The question addressed is which of 8 crystals that contain boron reaches a band gap of 2.8 eV, within 0.2 eV. The band gap is obtained candidate by candidate from optB88-vdW calculations in VASP. All structures were first relaxed using PBE, and the present calculations were performed on these relaxed structures.

The mean atomic mass of each candidate is already known and is listed below.

| candidate | structure | mean atomic mass (u) |
|---|---|---|
| FeNiB | Fmmm | 41.8 |
| ZrRu3B2 | P6/mmm | 69.3 |
| InBO3 | R-3c | 34.7 |
| VBO3 | R-3c | 21.9 |
| TaB2 | P6/mmm | 67.5 |
| Al3Ga2BN6 | P3m1 | 26.3 |
| GaBO3 | R-3c | 25.7 |
| AlBO3 | R-3c | 17.2 |

Since earlier results for crystals that contain boron show a smaller band gap mostly where the mean atomic mass is higher, the candidates are chosen with this in view. Starting with GaBO3, one obtains a band gap of 3.9 eV. Since the result is too high, the search moves to a higher mean atomic mass. The candidate InBO3, whose mean atomic mass is 34.7 u, gives 2.7 eV. Accordingly, this is the crystal sought, and the search is concluded.